We look for the biaxial strain in the (111) plane that brings the mean nearest-neighbour distance of TiRu (CsCl type) to 2.650 Å, within 0.006 Å, using MACE-MPA-0 calculations in MACE 0.3.16. Each candidate setting must come from this list: 0, +1.2, +2.4 and +3.6 %.

Starting at 0 %, we get 2.665 Å. The search starts at an extreme setting, and the value there is too high. That leaves only one direction to go. Setting +1.2 % comes next and yields 2.633 Å. The search ends without a match. Settings 0 % and +1.2 % sit next to each other and their results enclose the target of 2.650 Å, but each falls outside the tolerance. The best available is 0 %, giving 2.665 Å. Interpolating linearly between the two puts the target at roughly +0.6 %.